Matching a target ionisation energy among films that contain fluorine

To identify which of 12 films that contain fluorine has an ionisation energy of 8.3 eV within 0.3 eV, we calculate the candidates one at a time with r2SCAN in the unnamed plane-wave code.

For each candidate, the band gap is known from earlier calculations and appears in the table below.

```
candidate        crystal structure                    film  band gap (eV)
Rb3B3H8F4(001)                   –  10 Å, F at the surface            6.0
Cs2TlMoF6(110)               Fm-3m                  13.5 Å            1.7
La2SeNF(010)                  C2/m                   8.1 Å            2.2
BaAgSeF(100)                P4/nmm                   6.5 Å            1.4
CaZnBiF(100)                P4/nmm                   4.2 Å            0.4
RbSrCO3F(11-20)              P-6m2                  13.2 Å            4.3
SrCa2F6(10-10)               P-3m1                  13.6 Å            6.5
RbSbF6(11-20)                  R-3                  11.6 Å            6.3
GaInF6(11-20)                  R-3                   5.2 Å            4.7
KNaY2F8(11-20)                   –  8 Å, Na at the surface            7.3
ZnSnF6(10-10)                  R-3                   7.6 Å            3.0
K2SiF6(110)                  Fm-3m                  11.4 Å            8.0
```

In earlier results for films that contain fluorine, the ionisation energy is mostly higher where the band gap is larger. This guides which candidate we examine next.

We start with SrCa2F6(10-10), whose ionisation energy comes out at 7.4 eV.

This is too low, so we turn to a crystal with a larger band gap: KNaY2F8(11-20), with 7.3 eV, gives 8.3 eV.

This crystal therefore matches the target of 8.3 eV, and the search stops after two runs.